For ScAlN2 (P3m1), the biaxial strain in the (0001) plane is sought at which the basal-plane lattice thermal conductivity at 300 K equals 57 W/(m K) to within 1 W/(m K). The runs use PBEsol in VASP 6.6.1. Calculations can be done at -1.2, 0, +1.2 and +2.4 % and at no other setting.

The first run, at 0 %, gives 74 W/(m K). This is too high, and one run does not show which way to go, so a second run is made at +2.4 %. It gives 58 W/(m K). This agrees with 57 W/(m K) to within the tolerance, and the search is complete.